Which of 11 crystals of three elements comes to a shear modulus of 96 GPa, give or take 3 GPa? To find out, PET-OMat-S calculations in UPET 0.3.1 are run for one candidate at a time.

For each candidate the mean nearest-neighbour distance is already known from earlier calculations, and these values are collected in the following table.

```
candidate          mean nearest-neighbour distance (Å)
NaHgSb (P4/nmm)                                   3.09
Hf2W2C3 (R-3m)                                    2.20
Zn2Ni3Sn2 (C2/m)                                  2.50
CdPb2Cl6 (P-31m)                                  2.75
TiNbO4 (Pmn2_1)                                   1.99
Ti3AlCu2 (P4/mmm)                                 2.71
ZrHfC2 (P4/mmm)                                   2.34
BaMoS3 (P6_3/mmc)                                 2.64
ZnNiW6 (Pm-3)                                     2.55
Al3SbAs2 (I-4m2)                                  2.53
La2ZnPt (P4/mmm)                                  3.20
```

Among crystals of three elements, a larger mean nearest-neighbour distance has generally gone together with a lower shear modulus in earlier results, which helps to decide which candidate to try.

First to be calculated is Ti3AlCu2, which comes out at 43 GPa. To bring the result up, a crystal with a smaller mean nearest-neighbour distance is needed, and Hf2W2C3, with a mean nearest-neighbour distance of 2.20 Å, gives 88 GPa. The last two results, taken on a straight line, point to a mean nearest-neighbour distance of about 2.11 Å, so TiNbO4 is chosen, whose mean nearest-neighbour distance of 1.99 Å is closest among those left. It gives 95 GPa. This result lies within the tolerance, and the crystal is the one sought.